Which of 10 point defects in crystals that contain arsenic has a defect formation energy of 3.17 eV, within 0.10 eV? To find out, we calculate the defect formation energy with PET-OMat-S in UPET 0.3.1 for one candidate after another. We already have the maximum shift of a host atom of every candidate from earlier calculations. These values are:

| candidate | crystal structure | defect | max. shift of a host atom (Å) |
|---|---|---|---|
| In4Sb3As | P-43m | In vacancy, cell of 31 atoms | 0.492 |
| LiBeAs | P4/nmm | As vacancy, cell of 47 atoms | 0.249 |
| Al5As4P | I-4 | As-on-Al antisite (next to 3 As and 1 P), cell of 30 atoms | 0.157 |
| Ga4Sb3As | P3m1 | Ga vacancy (site 3 of 4), cell of 31 atoms | 0.310 |
| Al2Ga3AsP4 | Cm | P vacancy (site 3 of 4), cell of 29 atoms | 0.420 |
| AlGaIn2As4 | Pmm2 | In-on-Al antisite, cell of 32 atoms | 0.152 |
| Ga2AsP | R3m | As-on-P antisite, cell of 28 atoms | 0.088 |
| GeAsSe | – | As vacancy, sheet, cell of 23 atoms | 0.893 |
| Al2AsP | R3m | As interstitial, cell of 53 atoms | 1.090 |
| MgCd2AsP | P3m1 | Cd vacancy (next to 3 As, 3 Cd and 1 P), cell of 29 atoms | 0.312 |

We rely on a trend seen in earlier results for point defects in crystals that contain arsenic. Those with a larger maximum shift of a host atom mostly have a higher defect formation energy.

First we calculate the As-on-P antisite in Ga2AsP, which gives 0.10 eV. The value lies below the target. The next candidate, the As vacancy in GeAsSe, has a larger maximum shift of a host atom of 0.893 Å and yields 1.29 eV. Too low. Moving to a larger maximum shift of a host atom, the search takes the As interstitial in Al2AsP, at 1.090 Å, which returns 3.16 eV. This crystal is the one the search was for. It took three runs to find it.